Using PET-OMat-S in UPET 0.3.1, we calculate the volume per atom of 14 crystals that contain lead one after the other until one of them comes within 1.0 Å³ of 33.3 Å³. For every candidate we already know the mean atomic mass, as listed below.

```
candidate   structure  mean atomic mass (u)
Si4PbC5            Cm                    38
FePb            P2_13                   132
K2PbBi3          R-3m                   152
ZnPbTeSe         P3m1                   120
Pb2TeSe          Pmmm                   155
Si2Ge4SnPb        I-4                    84
Ba4SnPb3S8         P1                    97
SiSn6Pb5           P1                   148
K2SnPbI6       P4/mmm                   117
Sn2Pb3S7       I4/mmm                    90
MgPbSe2        I4/mcm                    97
Sn4PbSe5       I4/mmm                   108
Li2CdPb         F-43m                    83
ScPb2SbO6      P4/mmm                    68
```

To choose among the candidates, we relied on a trend seen in earlier results for crystals that contain lead: a higher mean atomic mass mostly comes with a larger volume per atom.

We start with FePb, which gives 19.5 Å³. To bring the value up, we take Pb2TeSe, which has a higher mean atomic mass (155 u). This gives 32.7 Å³. This crystal is the one the search was after. Finding it took two runs in total.